At which biaxial strain in the (0001) plane does SrSnB2O6 (R-3) reach a mean nearest-neighbour distance of 1.5612 Å, within 0.0008 Å? This is determined by calculations with PET-MAD-S 1.6 in UPET. No runs are provided outside the set 0, +1, +2 and +3 %.

Run 1: +1 %, result 1.5636 Å.

0 % is chosen next. The value so far is too high, and stretching a crystal usually moves its atoms apart. The run with 0 % gives 1.5595 Å.

The target 1.5612 Å is bracketed but not met. The results for 0 % and +1 %, two neighbouring settings, both miss the tolerance. 0 % is the closer of the two, with 1.5595 Å. A linear fit through both results meets 1.5612 Å at about +0.4 %.